A transverse speed of sound of 2.574 km/s, to within 0.100 km/s, is the aim of a search among 15 crystals of space group Pm. Candidates are calculated one at a time with MACE-MPA-0 in MACE.

The table below lists the mean nearest-neighbour distance of the candidates as known from earlier calculations.

```
candidate	mean nearest-neighbour distance (Å)
MgHfFe2Re2	2.64
FeCo2NiB4	1.96
Ta4NbV3C4	2.10
GaInTeS	2.54
Ti2V2CN	2.02
NiPdRu2Si4	2.40
Zn2BeHgTe4	2.60
Zr3Nb2Cr3N8	2.14
Ni2Pt2Si3Ge	2.39
Sc2GaAsN4	1.96
AlGa2BP3N	1.99
WGeO5	1.89
Al2Cd3HgPd2	2.69
Pt5IrSiGe2	2.46
Ta4NbW3C4	2.15
```

The choice is guided by earlier results for crystals of space group Pm, in which those with a larger mean nearest-neighbour distance mostly have a lower transverse speed of sound.

WGeO5 is calculated first and yields 3.207 km/s. The result exceeds the target, and a candidate with a larger mean nearest-neighbour distance is therefore chosen, namely Ta4NbV3C4 (2.10 Å). It yields 2.938 km/s. A mean nearest-neighbour distance of about 2.38 Å is estimated for the target by a straight line through the last two points. Ni2Pt2Si3Ge, with 2.39 Å, comes nearest and yields 2.614 km/s. The target value of 2.574 km/s is reached with this crystal, after three runs in total.